# Search for the biaxial strain in the (0001) plane at which WSe2 (P6_3/mmc) reaches a given in-plane stress

Task: find the biaxial strain in the (0001) plane at which the in-plane stress of WSe2 (P6_3/mmc) reaches −3.437 GPa, within 0.300 GPa. Each run calculates the in-plane stress with GFN1-xTB in tblite 0.8.0. Only the settings -1.6, -0.8, +0.8 and +1.6 % are available for runs.

At +1.6 %, the first calculation gives 3.053 GPa. It is known that more stretching needs more tensile stress. As the value so far is too high, +0.8 % is chosen next and yields 1.570 GPa. The last two runs give a linear estimate of about −1.90 %, so the next run is at −1.6 %, the nearest available setting. It gives −3.409 GPa. That is close enough to −3.437 GPa, and no further runs are made.